In this example we search 12 sheets that contain iodine for one with an ionisation energy of 6.533 eV, within 0.030 eV. Each candidate's ionisation energy is calculated in turn with r2SCAN+D3(BJ) in VASP 6.6.1. From earlier calculations we already know the band gap of each candidate:

```
candidate                form  band gap (eV)
PbI2       parallel, I over I           2.84
NbI2O                3 layers           1.11
BiI3             single layer           2.92
MgI2                 2 layers           4.23
BiSbI6               3 layers           2.30
LaI3                 2 layers           3.51
HgI2             single layer           2.24
Mg3ICl5          single layer           5.86
SbAsI6           single layer           2.28
BiIO                 3 layers           1.90
MgZnI4               2 layers           2.47
Mg4I5Br3         single layer           4.37
```

In earlier results for sheets that contain iodine, the band gap and the ionisation energy mostly rise together, with a larger band gap going with a higher ionisation energy. This tells us which candidate to pick.

We begin with BiSbI6, which gives an ionisation energy of 6.285 eV. That is too low, so we pick a crystal with a larger band gap: BiI3, whose band gap is 2.92 eV. It gives 6.763 eV. If we draw a straight line through the last two results, the target falls at a band gap of roughly 2.62 eV. The closest remaining candidate is MgZnI4 (2.47 eV), which gives 6.532 eV. This lies within the tolerance, so we have found our crystal after three runs.